The thickness of a hydrogen-capped film with (110) faces is sought at which Si (diamond) has an electron affinity of 3.1 eV, to within 0.1 eV. The electron affinity is calculated with optB88-vdW using SIESTA 5.4.2. Runs can be performed at 3.8, 7.7, 11.5 and 15.4 Å, and at no other setting.

Run 1 is made at 7.7 Å and gives 3.7 eV.

Being too high, and with the direction not yet known from one run, the result calls for a second run at 11.5 Å. This gives 3.8 eV.

Moving in the opposite direction, the next run at 3.8 Å gives 3.1 eV, as the previous step led away from the target.

This meets the target within the tolerance. In total, three runs were needed.